The task is to find, among 11 crystals that contain germanium, a crystal with a bulk modulus of 115 GPa, within 4 GPa. Each candidate is calculated in turn with PBE in CP2K 2026.2. For each candidate, the formation energy is known from earlier calculations and appears below.

```
candidate      structure  formation energy (eV/atom)
GeSn3Pb2            Imm2                       0.131
Ge3Sn3Pb4           Imm2                       0.169
TiSi2Ge4Sn         P-42m                       0.209
Ge3Se2S           I4/mmm                      -0.240
Si2Ge3Sn            P3m1                       0.092
Ta2SiGe             Pmm2                      -0.198
ZrPtGe      half-Heusler                      -1.019
SiGe9                R3m                       0.012
SiGe2             Pmn2_1                       0.036
Ge3Se2S            P-3m1                      -0.227
TiVGe4              F222                      -0.248
```

In earlier results for crystals that contain germanium, formation energy and bulk modulus mostly move in opposite directions: a higher formation energy tends to mean a lower bulk modulus.

1. We start with SiGe9, whose bulk modulus comes out as 60 GPa.
2. We need to go up, so we try a lower formation energy: TiVGe4 at -0.248 eV/atom, which gives 113 GPa.

This crystal is the one we were looking for, and the search stops here.